Which of 8 crystals of three elements has a formation energy of −1.268 eV/atom, within 0.050 eV/atom? We calculate the formation energy for one candidate at a time, with PBEsol in the unnamed code. The table gives the known mean atomic mass of each candidate.

```
candidate,structure,mean atomic mass (u)
CaSnS2,Cmmm,55.73
Ti6NO,P-31c,39.65
Si5GeSn2,R3m,56.31
MnFe3Co10,P3m1,57.99
WPbSe4,I4_1/a,117.82
Nb5MoN6,P-6m2,53.71
SrSiAs,R3,63.54
Ta2Si3Ge,Amm2,86.46
```

We draw on earlier results for crystals of three elements. In these, a higher mean atomic mass mostly means a higher formation energy. That steers the choice. The first candidate is Ta2Si3Ge. Its formation energy comes out as −0.436 eV/atom. The result lies above the target. The next candidate needs a lower mean atomic mass. We take Nb5MoN6 (53.71 u) and get −1.143 eV/atom. Too high. Ti6NO has a lower mean atomic mass, 39.65 u. Its result is −1.274 eV/atom. This is within the tolerance of the target, and the search stops after three runs.